To find the pressure giving Ag (fcc) a volume per atom of 16.207 Å³ (tolerance 0.030 Å³), a series of PET-OMAD-S calculations was carried out in UPET. The settings open to calculation are limited to 0, 1.5, 3 and 4.5 GPa.

The search begins at 0 GPa, which gives 16.601 Å³. At this stage the result is too high. It is known that pressure lowers the volume per atom, so the search moved to 1.5 GPa, which gave 16.398 Å³.

A linear estimate from the last two runs puts the target at roughly 2.9 GPa. The closest setting available is 3 GPa, and it gives 16.213 Å³. This lies within the tolerance, so the search ends here.